For FeCo (Imma), we look for the biaxial strain in the (001) plane at which the density equals 8.224 g/cm³ within 0.010 g/cm³. Each run uses EAM in LAMMPS. We can run the calculation only at -0.8, 0, +0.8 and +1.6 %.

A first calculation at 0 % returns 8.391 g/cm³. The value so far is too high. Since stretching a crystal usually lowers its density, the next run moves to +0.8 %, which gives 8.307 g/cm³. The last two runs, joined by a straight line, point to roughly +1.59 %. We choose +1.6 %, the nearest available setting, and find 8.226 g/cm³. With this value inside the tolerance, the search stops. It takes three runs in all.